**Exercise: the strain along [100] under uniaxial stress that gives Lu2TaNbO8 (P2) a chosen band gap**

Find the strain along [100] under uniaxial stress at which Lu2TaNbO8 (P2) has a band gap of 3.483 eV, within 0.005 eV. The runs use WC in SIESTA. Before these calculations, the crystal structures were relaxed with PBE. The available settings are limited to -2.25, -1.5, -0.75 and 0 %.

Run 1, at 0 %, gives 3.471 eV. Result of the first run: too low, at the end of the range. Hence the search continues on the one remaining side, with -0.75 %, which gives 3.484 eV. This is within the tolerance, and the search stops here, after two runs.